Target: a mean nearest-neighbour distance of 1.4961 Å for AlB3N4 (Imm2), within 0.0004 Å, set by pressure. Runs use PBE+D3(BJ) in VASP. Settings other than 0, 1.5, 3 and 6 GPa are not available.

At 0 GPa, the first result is 1.4994 Å. With the value too high and given that pressure usually brings the atoms closer together, the next run uses 3 GPa. It gives 1.4948 Å. The last two runs, joined by a straight line, reach the target at about 2.2 GPa. The run at 1.5 GPa, the nearest setting, yields 1.4970 Å. Between the neighbouring settings 1.5 GPa and 3 GPa, the results pass the target 1.4961 Å without either coming within the tolerance. Setting 1.5 GPa comes closest, with 1.4970 Å. By linear interpolation the target would be reached at about 2.1 GPa.